Adjusting share of P replaced by As to reach a set band gap for AlGa2P3 (I-4m2)

Task: find the share of P replaced by As at which the band gap of AlGa2P3 (I-4m2) reaches 1.336 eV, within 0.020 eV. Calculations use PBEsol in VASP. The available settings are limited to 0, 33.3, 50, 83.3 and 100 %, and no runs are possible in between.

Run 1 at 83.3 %: 1.048 eV. The result lies below the target. A second run at 100 % is made to find the direction and yields 0.831 eV. A straight line through the last two runs reaches the target at about 61 %. The nearest available setting, 50 %, gives 1.291 eV. Not far enough yet. At 0 %, further along, the value is 1.469 eV. The last two runs, joined by a straight line, point to roughly 37 %. Run at 33.3 %: 1.350 eV. The search ends here, since the result is close enough to the target. Total: five runs.